In this exercise, the biaxial strain in the (0001) plane is varied until the in-plane stress of SrCa2As2 (P-3m1) lies within 0.20 GPa of -0.76 GPa. The in-plane stress is calculated with PBEsol in the unnamed plane-wave code. Keep in mind that calculations are possible at -2.4, -1.2, +1.2 and +2.4 % only.

The first run, at +2.4 %, gives 1.37 GPa.

So far the result is too high, and it is known that more stretching needs more tensile stress. The search therefore continues with +1.2 % and obtains 0.75 GPa.

From a linear estimate based on the last two runs, the target lies near -1.7 %. The closest setting we can use is -1.2 %, giving -0.86 GPa.

With this, the result is within the tolerance and we stop after three runs.